Question: at which biaxial strain in the (0001) plane does the density of BaPbF6 (R-3m) reach 6.15 g/cm³, within 0.01 g/cm³? Calculations with PBEsol in VASP 6.6.1 answer it. Runs are available only at -0.8, 0, +0.8 and +1.6 %.

The first run is at 0 %. It gives 6.08 g/cm³. Current value: too low. It is known that stretching a crystal usually lowers its density. That points to -0.8 %, which gives 6.15 g/cm³. This meets the target of 6.15 g/cm³. No further runs.